The aim was to find which of 13 crystals of space group P3m1 had a maximum zone-centre phonon frequency without LO shift of 557 cm⁻¹, within 20 cm⁻¹. The maximum zone-centre phonon frequency without LO shift was calculated with r2SCAN in the unnamed plane-wave code for one candidate at a time.

The following table records the volume per atom of the candidates, taken from calculations made earlier.

| candidate | volume per atom (Å³) |
|---|---|
| AlGaInAs3 | 24.64 |
| Ga3InSb2As2 | 27.30 |
| AlAgS2 | 18.35 |
| ZrTiVN3 | 10.05 |
| AlGaIn2Sb4 | 32.16 |
| AlAgO2 | 10.69 |
| YGa2BN4 | 11.59 |
| Hg3Se2S | 28.39 |
| BeCd2Se3 | 24.81 |
| VSiC2 | 10.90 |
| AlAgSe2 | 21.41 |
| TiTaC | 13.41 |
| HfWN | 13.58 |

In earlier results for crystals of space group P3m1, crystals whose volume per atom was larger mostly had a lower maximum zone-centre phonon frequency without LO shift. Candidates were chosen with this in mind.

The search began with AlAgSe2, which gave a maximum zone-centre phonon frequency without LO shift of 362 cm⁻¹. The value lay below the target, so the search moved to a smaller volume per atom. For HfWN, with 13.58 Å³, the calculation gave 564 cm⁻¹. The value agreed with the target of 557 cm⁻¹, so this crystal was taken as the one sought.